Which pressure gives Na4Br3Cl (Pm-3m) the volume per atom I want

I wanted the pressure at which Na4Br3Cl (Pm-3m) has a volume per atom of 23.8 Å³, to within 0.1 Å³. To find it, I ran rev-vdW-DF2 in VASP. I have 0, 0.5, 1, 1.5 and 2 GPa to choose from when setting up runs, and nothing in between.

Starting at 0 GPa, I get 25.2 Å³.

The result so far is too high. Since pressure lowers the volume per atom, I moved to 0.5 GPa, which gives 24.6 Å³.

From a linear estimate over the last two runs, the target should be near 1.17 GPa. The nearest setting I can use is 1 GPa: 24.2 Å³.

Drawing a straight line through the last two results puts the target near 1.50 GPa. So next is 1.5 GPa, giving 23.8 Å³.

This meets the target of 23.8 Å³ within the tolerance, and I stopped after four runs.